The task is to find, among 11 crystals of three elements, a crystal with an effective electron mass of 0.555 mₑ, within 0.030 mₑ. We calculate the effective electron mass for one candidate after another, with PBE in GPAW. The crystal structures were not relaxed with the same method. That step had already been done with rev-vdW-DF2.

The following table gives the band gap for each candidate, as obtained in earlier calculations.

| candidate | structure | band gap (eV) |
|---|---|---|
| SrSnS3 | R3m | 0.33 |
| CdPbO2 | P4/nmm | 1.23 |
| Ge3SnCl8 | P-6m2 | 2.02 |
| Ga2PCl | R3m | 1.70 |
| Ge2IN | Pmn2_1 | 0.76 |
| B2CS | P3m1 | 1.33 |
| As2TeO2 | R3m | 0.30 |
| Ge3SnSe4 | Cc | 0.69 |
| Sb2TeO2 | R3m | 0.33 |
| Ge2Sb2S5 | P-3m1 | 0.38 |
| GePbO2 | Cmc2_1 | 1.53 |

Among crystals of three elements, a larger band gap has mostly gone together with a larger effective electron mass in earlier results. This helps us decide which candidate to try next.

We begin with Ge2Sb2S5, which gives 0.218 mₑ. Since the value is too low, the next candidate should have a larger band gap. We take Ge2IN, with 0.76 eV, which gives 0.549 mₑ. The value for Ge2IN, 0.549 mₑ, lies within the tolerance, and we stop after two runs.